**Finding the share of O replaced by S that gives SrO (rock salt) a chosen mean nearest-neighbour distance**

For SrO (rock salt), we look for the share of O replaced by S at which the mean nearest-neighbour distance comes to 2.81 Å, within 0.02 Å. Each run is a calculation with PBEsol in Quantum ESPRESSO. Calculations are available only at the following settings: 0, 25, 50, 75 and 100 %.

A first run at 100 % yields 2.98 Å. Since the first run already sat at one end of the range of settings and its value was too high, the remaining candidates all lie on one side of it. Of these, 50 % comes next, and it gives 2.81 Å. This is within the tolerance of the target, so the search ends here.